The question was at which strain along [100] under uniaxial stress the minimum direct gap of MgSiO3 (Cmcm) reached 4.628 eV, within 0.020 eV. It was answered with PBEsol calculations in VASP 6.6.1. Runs were available for -1.2, 0, +1.2 and +2.4 %, and only for these.

The first run, at 0 %, gave 4.949 eV. A second run was made at +2.4 %, because the value was too high and one run did not show the direction. This run gave 4.625 eV. The result lay within the tolerance of the target, so no further runs were made. By interpolating between the runs, the setting for exactly 4.628 eV was estimated at about +2.38 %.